### BaCu2O2 (I4_1/amd): finding the biaxial strain in the (001) plane that gives the wanted volume per atom

The task: find the biaxial strain in the (001) plane at which BaCu2O2 (I4_1/amd) has a volume per atom of 17.03 Å³, within 0.03 Å³. We use r2SCAN in GPAW 26.7.0 for each run. Keep the available settings in mind. They are 0, +1, +2 and +3 %, and nothing in between.

At 0 %, the first run gives 16.63 Å³. The last value was too low. Since stretching a crystal usually gives it more volume, the right move is toward +1 %. The result there is 16.84 Å³. The linear estimate from the last two runs is about +1.9 %. The nearest setting is +2 %. There we get 17.04 Å³. This is close enough to the target of 17.03 Å³, and we stop after three runs.